The task is to find which of 13 crystals that contain oxygen has a refractive index at 589 nm with excitons of 1.85, within 0.02. The refractive index at 589 nm with excitons is calculated for one candidate at a time, with HSE06+BSE in VASP 6.6.1. Before these calculations, the structures had been relaxed with r2SCAN.

The mean atomic mass needs no calculation here. The known values are listed below.

| candidate | mean atomic mass (u) |
|---|---|
| KNbO3 (R3m) | 36 |
| ScZnGaO4 (R3m) | 35 |
| GeO2 (P3_121) | 35 |
| Ta2O5 (C2/m) | 63 |
| MgAl2O4 (spinel) | 20 |
| HfO2 (Pnma) | 70 |
| CaO (rock salt) | 28 |
| CaMoO4 (I4_1/a) | 33 |
| Si3GeO8 (C2/m) | 24 |
| Mg4SeO3 (Pm-3m) | 28 |
| TeO2 (P2_12_12_1) | 53 |
| Ba3TiSn2O9 (P-3m1) | 56 |
| Ca3ZnO4 (Cmmm) | 31 |

Earlier results for crystals that contain oxygen show a trend. Those with a higher mean atomic mass mostly have a higher refractive index at 589 nm with excitons. This guides the choice. The rule applies only to crystals that contain oxygen. A first calculation for CaO gives 2.04. The result is above the target. So a crystal with a lower mean atomic mass comes next: MgAl2O4, at 20 u. It yields 1.78. The last two results suggest, on a straight line, a mean atomic mass of about 22 u. The nearest candidate still open is Si3GeO8 (24 u). Its result is 1.83. This is the crystal sought. The search is complete.